**Finding the biaxial strain in the (001) plane that gives ZrAlCN (P4/mmm) a chosen Fermi velocity**

Our question concerns ZrAlCN (P4/mmm): which biaxial strain in the (001) plane yields a Fermi velocity of 5.167 ×10⁵ m/s within 0.009 ×10⁵ m/s? We proceed by running PBEsol calculations in the unnamed code. Calculations are available only at -1.5, -0.75, 0, +0.75 and +1.5 %, so the answer has to be one of these settings.

Starting at -0.75 %, we find 5.217 ×10⁵ m/s.

We are above the target, but one result is not enough to fix the direction. A run at 0 % gives 5.204 ×10⁵ m/s.

A straight line through the last two runs reaches the target at about +2.13 %. The nearest available setting is +1.5 %, which gives 5.055 ×10⁵ m/s.

The results at 0 % and +1.5 % bracket the target. A run at +0.75 %, between them, yields 5.169 ×10⁵ m/s.

Since this is within the tolerance of the target value, the search is complete after four runs.

Here, in the order they were made, are all the runs discussed above.

| strain (%) | mean Fermi velocity (×10⁵ m/s) |
|---|---|
| -0.75 | 5.217 |
| 0 | 5.204 |
| 1.5 | 5.055 |
| 0.75 | 5.169 |